We now ask at which share of Zn replaced by Ni the density of states near the Fermi level of MgZnO2 (P3m1) reaches 0.295 states/eV per atom, to within 0.020 states/eV per atom, and we answer this with calculations using PBEsol in the unnamed code. The only settings at which we can run the calculation are 25, 50, 75 and 100 %.

Our first run is made at 100 % and returns 0.527 states/eV per atom. The first run was made at one end of the range of settings, and its value came out too high. Only settings on one side of it are left to try, so we turn next to 50 %, which gives 0.285 states/eV per atom. This meets the target of 0.295 states/eV per atom within the tolerance, which brings the search to an end.